# Which shear strain between [010] and [100] gives ZrHf3O8 (Amm2) the band gap we want?

Using HSE06@PBE in GPAW, I look for the shear strain between [010] and [100] at which the band gap of ZrHf3O8 (Amm2) equals 6.24 eV, within 0.01 eV. All calculations start from structures relaxed with another method, PBE. For this exercise, runs are possible at 0, +1.12, +2.25 and +3.38 % only.

My first run, at 0 %, gives 6.38 eV.
My first run already used a setting at one end of the range, and its value came out too high. That leaves only settings on one side, so I try +1.12 % next. It gives 6.37 eV.
The direction is right but the step was not large enough. I continue to +2.25 % and obtain 6.32 eV.
By a straight line through the two most recent points, the target lies at about +4.1 %. At +3.38 %, the closest setting I can use, I get 6.24 eV.
This meets the target of 6.24 eV within the tolerance, and the search stops.

The following table gathers the runs described above, listed in the order I ran them.

```
strain (%)  band gap (eV)
0                    6.38
1.12                 6.37
2.25                 6.32
3.38                 6.24
```